We search 8 crystals of space group P3m1 for a minimum direct gap of 0.31 eV within 0.02 eV, computing one candidate at a time with revTPSS in VASP. The structures come from an earlier relaxation with rev-vdW-DF2, not with the method used here. For each candidate you already know the mean atomic mass, as listed here.

```
candidate	mean atomic mass (u)
W4Te7Se	142.29
WMoTeSe3	107.38
Zr2TiSe3S3	62.60
Hf2TiSe3S3	81.99
W3SnSeS7	81.14
Mo2Te3Se	108.95
GaB3P2N2	24.01
TiSn2Se3S3	68.71
```

Earlier results for crystals of space group P3m1 show that a higher mean atomic mass mostly goes with a larger minimum direct gap. We use this to choose the next candidate. WMoTeSe3 comes first, with a minimum direct gap of 0.63 eV. The result lies above the target. You move to a lower mean atomic mass and pick TiSn2Se3S3 (68.71 u), which yields 0.42 eV. Joining the last two results by a straight line, you expect the target at a mean atomic mass of about 48.45 u. You pick Zr2TiSe3S3, at 62.60 u, and get 0.31 eV. That matches the target of 0.31 eV, and the search ends after three runs.